This page follows a search among 16 crystals that contain potassium for an effective electron mass of 0.34 mₑ, within 0.02 mₑ. Each candidate gets its own PBE calculation in VASP.

Earlier calculations give the minimum direct gap for every candidate, as the following table shows.

| candidate | structure | minimum direct gap (eV) |
|---|---|---|
| KTlI2 | P-3m1 | 3.0 |
| CsK3Cl4 | R-3m | 4.9 |
| K6ZnSe4 | P6_3mc | 1.7 |
| K2WO4 | spinel | 4.9 |
| KCaCO3F | P-6m2 | 4.4 |
| KSn2BiO6 | Pmm2 | 1.8 |
| K3SbTe4 | R3c | 0.4 |
| K2SnPbI6 | P4/mmm | 0.8 |
| KNbS3 | R3m | 1.4 |
| RbKSn2O3 | R-3m | 1.3 |
| KNaLi2Se2 | P4mm | 2.1 |
| Cs3KAg2Sb2 | Pm | 1.1 |
| K2Ca2BiAs | P4mm | 1.0 |
| K2CuBr2Cl | P3m1 | 1.3 |
| KNaBr2F8 | I422 | 3.0 |
| KSn2BiO6 | Amm2 | 1.8 |

Earlier results for crystals that contain potassium show that those with a larger minimum direct gap mostly have a larger effective electron mass. We use this to guide the choice. The first candidate is KNbS3, and its effective electron mass comes out as 0.43 mₑ. We need a lower result, so we take K2SnPbI6, with a smaller minimum direct gap of 0.8 eV. The calculation gives 0.14 mₑ. A straight line through the last two results puts the target at a minimum direct gap of about 1.2 eV. Of the crystals left, Cs3KAg2Sb2 comes nearest, with 1.1 eV. It gives 0.27 mₑ. We need a higher result, so we take RbKSn2O3, with a larger minimum direct gap of 1.3 eV. The calculation gives 0.33 mₑ. This crystal meets the target of 0.34 mₑ, so the search ends after four runs.